Which of 8 crystals that contain selenium reaches a volume per atom of 17.473 Å³, within 0.500 Å³, is settled by calculation. With PBE in VASP, the candidates are treated one at a time.

Before any calculation, we have the mean atomic mass of each candidate, as listed below.

| candidate | mean atomic mass (u) |
|---|---|
| Cu6Te2SeS3 (P3m1) | 68 |
| K3CrAgSeO8 (P3m1) | 35 |
| WMoSe6 (P4/mmm) | 94 |
| Al2Cu2TeSe3 (C2) | 68 |
| HfAg2PbSe4 (I-4) | 115 |
| Hg3TeSeS (P3m1) | 140 |
| Sr2TiTaSe6 (P4/mmm) | 88 |
| ZnNiSe2 (R-3m) | 71 |

For crystals that contain selenium, previous results indicate that the mean atomic mass and the volume per atom tend to rise together, those with a higher mean atomic mass mostly having a larger volume per atom. We use this to pick candidates. For WMoSe6, the first candidate, the calculation gives a volume per atom of 30.266 Å³. This is too high, so the next candidate should have a lower mean atomic mass: Cu6Te2SeS3, with a mean atomic mass of 68 u. It gives 20.540 Å³. Too high. Following the rule of thumb, we choose K3CrAgSeO8, whose mean atomic mass of 35 u is lower, and find 17.039 Å³. Its result lies within the tolerance of the target, so this is the crystal sought, found after three runs.